The biaxial strain in its plane at which the mean nearest-neighbour distance of MoSe2 (single layer) reaches 2.550 Å, within 0.002 Å, was determined from Stillinger-Weber calculations performed with LAMMPS 22 Jul 2025. The available settings are restricted to 0, +0.75, +1.5 and +2.25 %.

A value of 2.529 Å resulted from the initial run at 0 %. The value obtained so far was too low. Since stretching a crystal usually moves its atoms apart, the search moved to +1.5 %, which gave 2.549 Å. The deviation from the target of 2.550 Å is smaller than the tolerance, and the search was stopped at this point.